Objective: find the biaxial strain in its plane at which the ionisation energy of BiSbSe3 (single layer) reaches 5.58 eV, within 0.01 eV. Method: PBEsol calculations in GPAW 26.7.0 with local orbitals. Only the settings 0, +1.2, +2.4 and +4.8 % can be run.

Starting at +2.4 %, the calculation gives 5.50 eV. With the value too low and no direction yet known, the next setting is +1.2 %. Result: 5.45 eV.

Drawing a straight line through the last two points puts the target near +4.3 %. The run at +4.8 %, the closest available setting, gives 5.58 eV. This satisfies the tolerance, so no further runs are needed. Total: three runs.